The lattice parameter b of Co3Pd2PtO6 (C2/m) depends on the pressure. We seek the setting that gives 2.7967 Å, within 0.0020 Å, using calculations with PET-OMAD-S in UPET. Only the settings 0, 2.5, 5 and 10 GPa may be used for runs. Intermediate values are not accessible.

A first calculation at 0 GPa gives a value of 2.8104 Å. We know from physics that pressure usually shortens the lattice parameters. With the present value too high, the appropriate next setting is 5 GPa, and the calculation there gives 2.7850 Å. Drawing a straight line through the two most recent points, we expect the target at roughly 2.7 GPa. The closest setting we can use is 2.5 GPa. It gives 2.7976 Å. This meets the target: at 2.5 GPa the value is 2.7976 Å, which agrees with 2.7967 Å within the tolerance. In all, three runs were needed.